## Finding the thickness of a film with (001) faces that gives Au (fcc) a specified mean nearest-neighbour distance

The task is to find the thickness of a film with (001) faces at which the mean nearest-neighbour distance of Au (fcc) reaches 2.900 Å, within 0.002 Å. This is answered by calculations with PET-MAD-S 1.6 in UPET. The settings for which runs can be made are limited to 4.1, 10.2, 16.3 and 22.4 Å. Values between or beyond these cannot be calculated.

The initial calculation at 16.3 Å yields 2.912 Å. The result lies above the target, and one run alone does not indicate the direction of change. A second run at 22.4 Å gives 2.918 Å. The last step went in the wrong direction, so the next run is made on the other side, at 10.2 Å. It gives 2.901 Å. This is within the tolerance, and the search ends here.